Which of the crystals that contain fluorine has the wanted band gap

Which of these 9 crystals that contain fluorine has a band gap of 4.771 eV, within 0.200 eV? I answered this with G0W0@PBEsol calculations in VASP 6.6.1, one candidate after another. The geometries come from an earlier relaxation with PBEsol. Below are the candidates with their known mean atomic mass.

| candidate | structure | mean atomic mass (u) |
|---|---|---|
| ZnCd2F6 | P-3m1 | 44.9 |
| LiHF2 | R-3m | 11.5 |
| MgCd2F6 | P-3m1 | 40.3 |
| CsKH2F4 | I422 | 31.3 |
| BaF2 | fluorite | 58.4 |
| YOF | R-3m | 41.3 |
| CsHgF3 | cubic perovskite | 78.1 |
| KCaF3 | cubic perovskite | 27.2 |
| Cs2InAgF6 | Fm-3m | 60.2 |

I rely on a trend seen in earlier results for crystals that contain fluorine: those with a higher mean atomic mass mostly have a smaller band gap.

My first calculation is for ZnCd2F6. The result is 5.446 eV. The result is too high. Next is BaF2, whose mean atomic mass is higher at 58.4 u, and it gives 9.716 eV. The result for BaF2 moved away from the target, against the rule of thumb, so the mean atomic mass is not all that counts. I continue the search. To bring the value down I go to a higher mean atomic mass: CsHgF3 at 78.1 u gives 2.512 eV. The result is too low. Next is Cs2InAgF6, whose mean atomic mass is lower at 60.2 u, and it gives 4.690 eV. The result is close enough to 4.771 eV, which makes this the crystal I was after.